Candidates: 9 cadmium vacancies. The defect formation energy of each is calculated in turn with MACE-MPA-0+D3(BJ) in MACE 0.3.16 until one reaches 1.6 eV within 0.1 eV. Outward shift of the neighbours for each candidate, from earlier calculations:

| candidate | crystal structure | defect | mean outward shift of neighbours (Å) |
|---|---|---|---|
| MgZnCd2O4 | R3m | Cd vacancy (site 2 of 2), cell of 31 atoms | 0.021 |
| HgCdTe2 | Cm | Cd vacancy (site 1 of 3), cell of 35 atoms | -0.289 |
| Cd4Hg2Se3S3 | Cm | Cd vacancy (site 4 of 4), cell of 23 atoms | -0.250 |
| Zn3Cd3TeSe3S2 | P31m | Cd vacancy, cell of 35 atoms | -0.270 |
| Zn3CdSe2S2 | P3m1 | Cd vacancy, cell of 31 atoms | -0.257 |
| ZnCdTe2 | P3m1 | Cd vacancy, cell of 35 atoms | -0.335 |
| Cd2I3Cl | R-3m | Cd vacancy (next to 2 Cl and 4 I), cell of 23 atoms | 0.063 |
| MgZn2CdO4 | R3m | Cd vacancy, cell of 31 atoms | -0.017 |
| Cd3HgSeS3 | P3m1 | Cd vacancy (next to 4 S), cell of 31 atoms | -0.199 |

Among cadmium vacancies, outward shift of the neighbours and defect formation energy mostly rise together in earlier results: a larger outward shift of the neighbours goes with a higher defect formation energy. The search uses this.

1. Starting with the Cd vacancy in Cd4Hg2Se3S3, the calculated defect formation energy is 2.7 eV.
2. The last value is too high. Moving to a smaller outward shift of the neighbours, the next candidate is the Cd vacancy in ZnCdTe2, with -0.335 Å. It gives 1.6 eV.

With 1.6 eV, the Cd vacancy in ZnCdTe2 meets the target of 1.6 eV.